Solving for the biaxial strain in the (001) plane at which W (bcc) reaches a target basal-plane product of resistivity and mean free path

The target is a basal-plane product of resistivity and mean free path of 8.25 ×10⁻¹⁶ Ω m² for W (bcc), within 0.07 ×10⁻¹⁶ Ω m². The setting to vary is the biaxial strain in the (001) plane. Each run uses AM05 in VASP. We can run the calculation at -3, -1.5, +1.5 and +3 %, and at no other setting.

We start at +3 %. The result is 8.46 ×10⁻¹⁶ Ω m². An extreme setting was tried first. The value there is too high. Only one direction is left open. Setting -1.5 % is run next. It yields 7.44 ×10⁻¹⁶ Ω m². A straight line through the last two runs reaches the target at about +2.1 %. The nearest available setting is +1.5 %. It gives 8.28 ×10⁻¹⁶ Ω m². This is close enough. The search is complete after three runs.